The aim here is to find the biaxial strain in the (100) plane at which ZrHf3O8 (P-4m2) has a density of 9.17 g/cm³, give or take 0.02 g/cm³. Each run uses SevenNet-0 in SevenNet 0.13.0. Runs can be done only at 0, +1, +2 and +3 %, and at no other settings.

At +3 %, the first result is 8.85 g/cm³. The value so far is too low. Since stretching a crystal usually lowers its density, the next run uses +1 %, which gives 9.06 g/cm³. A linear estimate from the last two runs points to about 0.0 %. The closest setting we can use is 0 %, and it gives 9.17 g/cm³. That falls within tolerance, which finishes the search in three runs.